**Which biaxial strain in the (001) plane gives the wanted mean nearest-neighbour distance for TiO2 (I4_1/amd)**

At which biaxial strain in the (001) plane does the mean nearest-neighbour distance of TiO2 (I4_1/amd) equal 1.9596 Å, within 0.0030 Å? Calculations with Buckingham in LAMMPS settle it. Only -2, -1, 0, +1 and +2 % can be used. Other settings are not available for runs.

At -2 %, the first calculation gives 1.8969 Å. So far the result is too low. Since stretching a crystal usually moves its atoms apart, the search moves to 0 %. That run gives 1.9275 Å.

The last two runs define a straight line. It meets the target near +2.1 %. The run is made at +2 %, the nearest setting, and gives 1.9605 Å. The result meets the target of 1.9596 Å within the tolerance. The search stops after three runs.